The task is to pick, from 12 crystals that contain tungsten, a crystal with a formation energy of -0.8428 eV/atom within 0.0400 eV/atom. We calculate the formation energy with rev-vdW-DF2 in Quantum ESPRESSO, one candidate at a time.

The following table gives the volume per atom of the candidates, as found in earlier calculations.

| candidate | structure | volume per atom (Å³) |
|---|---|---|
| W3MoTe4Se4 | P3m1 | 23.0 |
| WSeS | P-3m1 | 19.6 |
| TaAlW | P-6m2 | 16.7 |
| WSn3Se5S3 | P3m1 | 23.8 |
| WSn2S6 | P-3m1 | 21.2 |
| WMo2SnTe8 | P3m1 | 26.8 |
| ReWMo2S8 | Pmm2 | 17.8 |
| Ta2W2Te3Se5 | P3m1 | 23.2 |
| WSnTe4 | P-6m2 | 28.3 |
| W2SeS3 | P-6m2 | 18.7 |
| WBiI | P-6m2 | 25.5 |
| W4Te2Se3S3 | P3m1 | 20.7 |

Earlier results help here. Among crystals that contain tungsten, those whose volume per atom is larger mostly have a formation energy that is higher, and this guides the choice.

Starting with WSnTe4, we obtain 0.0485 eV/atom.

This is too high, so we turn to a crystal with a smaller volume per atom: WSn2S6, with 21.2 Å³. It gives -0.4848 eV/atom.

The value lies above the target, so the next candidate should have a smaller volume per atom. We choose W2SeS3 (18.7 Å³) and obtain -0.8704 eV/atom.

For W2SeS3 we obtain -0.8704 eV/atom, which meets the target. The search needed three runs.